Goal: find, among 14 crystals that contain fluorine, a crystal whose bulk modulus is within 2.00 GPa of 67.64 GPa. The bulk modulus of each candidate is calculated separately with PBEsol in ABINIT 10.8.3.

For each candidate, the mean nearest-neighbour distance is known from earlier calculations:

| candidate | structure | mean nearest-neighbour distance (Å) |
|---|---|---|
| KMgF3 | cubic perovskite | 2.164 |
| CsCdF3 | cubic perovskite | 2.417 |
| LiMgF3 | cubic perovskite | 2.098 |
| BiF3 | ReO3 type | 2.261 |
| CaPbF4 | R-3m | 2.384 |
| CsSnF3 | cubic perovskite | 2.554 |
| RbSnF3 | cubic perovskite | 2.531 |
| CsHgF3 | cubic perovskite | 2.480 |
| Cs2YAgF6 | Fm-3m | 2.402 |
| MgAgF3 | cubic perovskite | 2.121 |
| NaMgF3 | cubic perovskite | 2.118 |
| CsPbF3 | cubic perovskite | 2.608 |
| InF3 | ReO3 type | 2.073 |
| CsSrF3 | cubic perovskite | 2.566 |

For crystals that contain fluorine, earlier results indicate that the bulk modulus is mostly lower where the mean nearest-neighbour distance is larger. The choice of candidates follows this trend.

The search begins with KMgF3, which gives 71.29 GPa. Too high. Next is BiF3, whose mean nearest-neighbour distance is larger at 2.261 Å. Result: 68.49 GPa. The calculation for BiF3 gives 68.49 GPa, which meets the target. In total, two runs were needed.